Search for a target minimum direct gap among crystals of space group Cm

This section identifies which of 9 crystals of space group Cm has a minimum direct gap of 2.52 eV, within 0.20 eV. The minimum direct gap is calculated for one candidate at a time with mBJ in VASP. A relaxation with PBEsol preceded these calculations and supplied the crystal structures.

The candidates and their previously known mean atomic mass are as follows.

| candidate | mean atomic mass (u) |
|---|---|
| Zn5CdSe3S3 | 64 |
| Ge2Sn2Te3Se | 106 |
| NaLiP2Se4 | 51 |
| MgZn3Hg2S6 | 68 |
| ZrHf3O8 | 63 |
| Y2HfSiO7 | 45 |
| ScInO3 | 42 |
| Cd2Sn2SeS3 | 80 |
| MgCd3Se2S2 | 73 |

For crystals of space group Cm, previous results show a smaller minimum direct gap in most cases where the mean atomic mass is higher. This relation directs the search.

Y2HfSiO7 is taken first and gives 6.92 eV. This is too high, so a crystal with a higher mean atomic mass is taken next: Cd2Sn2SeS3, whose mean atomic mass is 80 u. It gives 1.18 eV. Joining the two latest results by a straight line gives a mean atomic mass of roughly 72 u for the target. Among those left, MgCd3Se2S2 (73 u) is nearest, and its result is 2.58 eV. The result matches the target of 2.52 eV within the tolerance, so this is the crystal that was looked for.